The question now is at which pressure the volume per atom of FeRu (Cmmm) reaches 12.986 Å³, to within 0.040 Å³. I answer it with PBE calculations in VASP 6.6.1. Keep in mind that the only settings I am able to compute are 0, 4, 8, 12 and 16 GPa.

I begin at 8 GPa, which gives 12.742 Å³. Since the value is too low and pressure lowers the volume per atom, I shift to 0 GPa. The result there is 13.210 Å³.

Drawing a straight line through the last two results, I expect the target near 3.8 GPa. I take the closest available setting, 4 GPa, and get 12.962 Å³. This is close enough to the target of 12.986 Å³, and the search ends after three runs.